# Screening of crystals that contain magnesium for a target minimum direct gap

Calculations with r2SCAN in VASP 6.6.1 are made, candidate by candidate, to find which of 13 crystals that contain magnesium reaches a minimum direct gap of 2.296 eV within 0.200 eV. All structures had previously been relaxed using PBEsol. The table below lists the known mean atomic mass of each candidate.

| candidate | structure | mean atomic mass (u) |
|---|---|---|
| MgCd3HgS5 | R3m | 72 |
| MgZnO2 | P4/mmm | 30 |
| MgZn2BeS4 | R3m | 37 |
| MgF2 | P6_3/mmc | 21 |
| Mg3P2 | P-3m1 | 27 |
| MgZn2O3 | I-4m2 | 34 |
| MgNb2O6 | P4_2/mnm | 34 |
| Mg2TiO4 | Imma | 23 |
| Na2Mg2SbAs | Pmma | 49 |
| MgAgHBr2 | P2/m | 59 |
| MgZnF4 | Cmmm | 28 |
| Mg2Zn3SeS4 | R3m | 45 |
| Mg2Te3O8 | C2/c | 43 |

Among crystals that contain magnesium, a higher mean atomic mass has mostly gone with a smaller minimum direct gap in earlier results. The choice of candidate is guided by this.

Calculation of the first candidate, Na2Mg2SbAs, yields 1.601 eV.

As the last value lies below the target, Mg2Te3O8, with a lower mean atomic mass of 43 u, follows. It yields 3.875 eV.

By linear estimate, the target corresponds to a mean atomic mass of about 47 u. The next candidate is therefore Mg2Zn3SeS4, whose mean atomic mass is 45 u. It gives 2.405 eV.

This result is close enough to 2.296 eV, and the crystal is taken as the one sought. In total, three runs were made.